Goal: find the biaxial strain in the (010) plane that gives Zr2HfTaGe4 (Pmmm) a strain normal to the plane of 0.374 %, to within 0.080 %. Each run is a PBE calculation in GPAW 26.7.0. The available settings are -1, -0.5, +0.5 and +1 %. No other settings can be run.

Starting at -1 % yields 0.766 %. So far the result is too high. We know that a crystal that is stretched in a plane usually gets thinner across it. This points to -0.5 %, which gives 0.391 %. That is close enough to 0.374 %. The search stops after two runs.